## The biaxial strain in the (0001) plane that gives BN (P6_3/mmc) a chosen minimum direct gap

For BN (P6_3/mmc), the aim is to locate the biaxial strain in the (0001) plane at which the minimum direct gap equals 5.072 eV within 0.020 eV. The runs below were done with G0W0@PBE in VASP. The geometries are taken from an earlier relaxation carried out with rVV10. Calculations for this entry are available only at -1, 0, +1 and +2 %.

Starting at +1 %, the calculation gives 5.187 eV. The value lies above the target. With only one point it is unclear in which direction to move, so the next run is at +2 %. It gives 5.077 eV. This meets the target of 5.072 eV within the tolerance, and the search is complete.